A crystal with a minimum direct gap of 2.097 eV, to within 0.100 eV, is to be found among 9 crystals that contain hydrogen. Each candidate is calculated in turn with SCAN in GPAW. Prior to these calculations, all structures were relaxed with PBEsol. The following table gives the known mean atomic mass of each candidate.

```
candidate         structure  mean atomic mass (u)
SrGaGeH                P3m1                    58
LiSrH3     cubic perovskite                    20
Ca2HN                  R-3m                    24
MgZnHF3                Cmcm                    25
NaAgH2F4               C2/m                    26
Sr2HN                  R-3m                    48
MgHgHF3                Cmcm                    47
K2MgH2F2             I4/mmm                    20
KSrH3      cubic perovskite                    26
```

The choice was guided by earlier results for crystals that contain hydrogen, in which the minimum direct gap is mostly smaller where the mean atomic mass is higher. The calculation for the first candidate, KSrH3, yields 2.230 eV. Since the value is too high, a candidate with a higher mean atomic mass is chosen. Sr2HN (48 u) gives 2.095 eV. The target 2.097 eV is thereby met, so this crystal was taken as the one looked for.